## Selecting from point defects in crystals that contain tantalum by change in volume per atom

Target: a change in volume per atom of 0.46 % ± 0.07 %, sought among 11 point defects in crystals that contain tantalum. Each candidate is a separate PET-MAD-S 1.6 calculation in UPET 0.3.1.

For each candidate, the distance to the site's neighbours is already known from earlier calculations and is given here.

<table>
<tr><th>candidate</th><th>crystal structure</th><th>defect</th><th>mean distance to neighbours (Å)</th></tr>
<tr><td>Ta3Al5</td><td>Pmmm</td><td>8.33% Zr, +1.2% biaxial strain in the (010) plane</td><td>2.9063</td></tr>
<tr><td>Ta4NbN5</td><td>Amm2</td><td>10% O</td><td>2.2379</td></tr>
<tr><td>TaMoN2</td><td>P6_3/mmc</td><td>O-doped, cell of 32 atoms</td><td>2.2852</td></tr>
<tr><td>TaP</td><td>I4_1md</td><td>5.56% Nb</td><td>2.5376</td></tr>
<tr><td>Ta2Mo2CN</td><td>I-4m2</td><td>W-doped, cell of 30 atoms</td><td>2.1271</td></tr>
<tr><td>TaNbGa6</td><td>P4/mmm</td><td>Cd-doped, cell of 32 atoms</td><td>2.8560</td></tr>
<tr><td>Ti3TaSi4</td><td>Pmmm</td><td>6.25% As</td><td>2.8887</td></tr>
<tr><td>TaC</td><td>zinc blende</td><td>N-doped, cell of 32 atoms</td><td>2.0784</td></tr>
<tr><td>TaWN2</td><td>Pmm2</td><td>25% Sb</td><td>2.4013</td></tr>
<tr><td>TaWMoN3</td><td>P3m1</td><td>Zr-doped, cell of 24 atoms</td><td>2.2536</td></tr>
<tr><td>LiTa2AgO6</td><td>R3</td><td>Cu-doped, cell of 40 atoms</td><td>2.0871</td></tr>
</table>

Earlier results for point defects in crystals that contain tantalum show that those with a larger distance to the site's neighbours mostly have a larger change in volume per atom, and this guided the choice of candidates.

The search begins with Ta4NbN5 with 10% O, whose change in volume per atom comes out at 0.03 %.

To bring the value up, a candidate with a larger distance to the site's neighbours is needed. O-doped TaMoN2, whose distance to the site's neighbours is 2.2852 Å, gives 0.41 %.

This crystal is therefore the one sought, and the search ends here.